This section searches for the pressure that gives BaSc2TiO6 (R32) a mean nearest-neighbour distance of 1.9945 Å, within 0.0009 Å, using rigid-ion Morse in LAMMPS 22 Jul 2025. In this workflow the setting can take the values 0, 2.5, 5 and 10 GPa and nothing in between.

The first run, at 0 GPa, gives 1.9985 Å. So far the result is too high, and pressure usually brings the atoms closer together. The search therefore moves to 2.5 GPa, on the side that corrects this, and obtains 1.9940 Å.

That is close enough to 1.9945 Å to fall within the tolerance, and the search stops after two runs. Exactly 1.9945 Å would correspond to about 2.22 GPa, interpolated between the runs.